## Screening crystals of three elements for a target density

The search covers 12 crystals of three elements and stops at one whose density is 5.7 g/cm³, within 0.2 g/cm³. Calculations use PBEsol in SIESTA, one candidate per run. For all candidates, the mean atomic mass is known beforehand:

```
candidate	structure	mean atomic mass (u)
W2MoSe9	Cmmm	98
YInPd2	Heusler	104
Cu4PdSn	F-43m	80
MgSiSb2	Pna2_1	74
GaAlN2	Cm	31
NaCuBr2	R-3m	62
La3PbC	Pm-3m	127
ScPt3B	Pm-3m	128
In6SiS	P-6m2	94
CaLaBi	I4/mmm	129
La4P2S3	P-6m2	79
SrSn2As2	R-3m	95
```

In crystals of three elements, the density is mostly higher when the mean atomic mass is higher, as earlier results show. The search uses this trend to pick candidates.

The first candidate is MgSiSb2, with a density of 4.0 g/cm³. The result is too low, so the next candidate has a higher mean atomic mass: In6SiS, with 94 u. It gives 5.2 g/cm³. From the last two results, a linear estimate puts the target at about 102 u in mean atomic mass. Among those left, YInPd2 is nearest at 104 u, and its result is 9.2 g/cm³. Drawing a straight line through the last two results places the target near a mean atomic mass of 95 u. Next is SrSn2As2 (95 u), which gives 5.7 g/cm³. The value meets the target 5.7 g/cm³ within the tolerance, so this crystal is the result of the search.